The aim is to find which of 9 films that contain zinc has a band gap of 1.97 eV, within 0.08 eV. The band gap is calculated with LDA in SIESTA, one candidate at a time.

The table below gives the mean nearest-neighbour distance of each candidate, taken from earlier calculations.

| candidate | crystal structure | film | mean nearest-neighbour distance (Å) |
|---|---|---|---|
| LiZn(001) | Fd-3m | 5.9 Å | 2.5344 |
| Zn2SeS(010) | Pmc2_1 | 6.8 Å | 2.3269 |
| ZnSe(10-10) | – | 10 Å, Se at the surface | 2.4119 |
| Ti2Zn(001) | – | 11 Å, Ti at the surface | 2.6663 |
| Zn3Cd2F10(001) | – | 8 Å, Cd at the surface | 2.0055 |
| Zn2GaInNi4(110) | – | 8 Å, In at the surface | 2.4079 |
| ZnO(100) | P4_2/mnm | 11.0 Å | 1.8858 |
| Zn2CdHg3Te6(010) | Cm | 13.4 Å | 2.6701 |
| ZnSnSb2(11-20) | R3m | 8.9 Å | 2.6780 |

The search is guided by a trend seen in earlier results for films that contain zinc, where a larger mean nearest-neighbour distance mostly comes with a smaller band gap. Starting with ZnSnSb2(11-20), we obtain 0.00 eV. To raise the value toward the target, we move to a smaller mean nearest-neighbour distance with Zn2SeS(010), whose mean nearest-neighbour distance is 2.3269 Å. Its result is 2.01 eV. This crystal is therefore the one that was looked for, and the search ends here.